There are 9 crystals that contain hafnium to choose from. We want one whose mean nearest-neighbour distance is 2.83 Å, to within 0.01 Å. The mean nearest-neighbour distance is calculated for each candidate in turn, with VASP 6.6.1 at the r2SCAN level. We list the mean atomic mass of each candidate, which is already known.

```json
[
  {"candidate": "Hf4CN", "structure": "Cmmm", "mean atomic mass (u)": 123.3},
  {"candidate": "Hf3Ta2N5", "structure": "C2/m", "mean atomic mass (u)": 96.7},
  {"candidate": "ZrHf3N2", "structure": "Amm2", "mean atomic mass (u)": 109.1},
  {"candidate": "ZrHfSi2O8", "structure": "P2", "mean atomic mass (u)": 37.8},
  {"candidate": "HfSi2SnC2", "structure": "Imm2", "mean atomic mass (u)": 62.9},
  {"candidate": "Zr4HfNbN6", "structure": "Cm", "mean atomic mass (u)": 60.0},
  {"candidate": "HfSe2", "structure": "fluorite", "mean atomic mass (u)": 112.1},
  {"candidate": "Sr3HfNb2O9", "structure": "P4/mmm", "mean atomic mass (u)": 51.4},
  {"candidate": "HfNb2MoC4", "structure": "C2/m", "mean atomic mass (u)": 63.5}
]
```

Earlier results for crystals that contain hafnium show a trend. Those with a higher mean atomic mass mostly have a larger mean nearest-neighbour distance. We use this to guide the choice.

1. The search begins with HfSi2SnC2, which gives 2.11 Å.
2. Too low. We move to a higher mean atomic mass and try HfSe2 (112.1 u). The result is 2.83 Å.

This crystal matches the target within the tolerance. The search is done.